Which of 12 crystals of space group Cm that contain sulfur has a minimum direct gap of 0.628 eV, within 0.050 eV? The minimum direct gap is calculated for one candidate at a time with LDA in CP2K.

Values of the mean nearest-neighbour distance are already available for all candidates from earlier calculations and are summarized in the following table.

| candidate | mean nearest-neighbour distance (Å) |
|---|---|
| Bi4Te3S3 | 2.910 |
| Sn4SeS7 | 2.565 |
| Mg3ZnS4 | 2.369 |
| In2Sb2Te3S3 | 2.684 |
| Zn4Se3S | 2.362 |
| Zn3Cd3SeS5 | 2.363 |
| Al3GaS6 | 2.273 |
| Zn4Te3S | 2.459 |
| Cd2TeS | 2.582 |
| Cd4Te3S | 2.657 |
| Mg4Pb4SeS7 | 2.556 |
| AlGaIn4Se3S3 | 2.519 |

Among crystals of space group Cm that contain sulfur, a larger mean nearest-neighbour distance has mostly gone together with a smaller minimum direct gap in earlier results, and the choice of candidates is guided by this. The first candidate is Bi4Te3S3, with a minimum direct gap of 0.322 eV. The value falls short of the target, so we turn to a smaller mean nearest-neighbour distance and calculate In2Sb2Te3S3 (2.684 Å), which yields 0.498 eV. A linear estimate from the last two results places the target near a mean nearest-neighbour distance of 2.517 Å. The closest remaining candidate is AlGaIn4Se3S3 (2.519 Å), which yields 1.390 eV. From the last two results, a linear estimate suggests a mean nearest-neighbour distance of about 2.660 Å. We therefore calculate Cd4Te3S, whose mean nearest-neighbour distance of 2.657 Å is the closest left, and obtain 0.271 eV. A straight line through the last two results puts the target at a mean nearest-neighbour distance of about 2.613 Å. Of the crystals left, Cd2TeS comes nearest, with 2.582 Å, and gives 0.640 eV. Cd2TeS meets the target with 0.640 eV, after five runs.